Which of 11 films with (11-20) faces has a work function of 4.596 eV, within 0.040 eV? Candidates were calculated one at a time with LDA in CP2K 2026.2. Values of the mean nearest-neighbour distance from earlier calculations are given below for all candidates.

<table>
<tr><th>candidate</th><th>crystal structure</th><th>film</th><th>mean nearest-neighbour distance (Å)</th></tr>
<tr><td>NiTeSe(11-20)</td><td>P3m1</td><td>7.4 Å</td><td>2.35</td></tr>
<tr><td>NiGe(11-20)</td><td>R-3m</td><td>9.8 Å</td><td>2.35</td></tr>
<tr><td>ZnCoAsBr(11-20)</td><td>R3m</td><td>3.5 Å</td><td>2.33</td></tr>
<tr><td>La3Cd4Hg2(11-20)</td><td>–</td><td>8 Å, Cd at the surface</td><td>3.02</td></tr>
<tr><td>NiCu(11-20)</td><td>R-3m</td><td>6.2 Å</td><td>2.37</td></tr>
<tr><td>AlCu(11-20)</td><td>R-3m</td><td>5.5 Å</td><td>2.44</td></tr>
<tr><td>La2Ni2I(11-20)</td><td>P-6m2</td><td>8.1 Å</td><td>2.69</td></tr>
<tr><td>CdSnTe2(11-20)</td><td>R-3m</td><td>8.7 Å</td><td>2.85</td></tr>
<tr><td>Al2In(11-20)</td><td>CdI2 type</td><td>4.5 Å</td><td>2.89</td></tr>
<tr><td>Al2Ni(11-20)</td><td>P-3m1</td><td>11.1 Å</td><td>2.37</td></tr>
<tr><td>InHg(11-20)</td><td>–</td><td>7 Å, Hg at the surface</td><td>2.95</td></tr>
</table>

For films with (11-20) faces, a larger mean nearest-neighbour distance had mostly gone with a smaller work function in earlier results, and this was used to decide which candidate to try.

The calculation for Al2In(11-20), taken first, gave 4.359 eV. Too low, so the search moved to a smaller mean nearest-neighbour distance, choosing CdSnTe2(11-20) at 2.85 Å. It gave 4.590 eV. This crystal met the target within the tolerance, so the search ended here.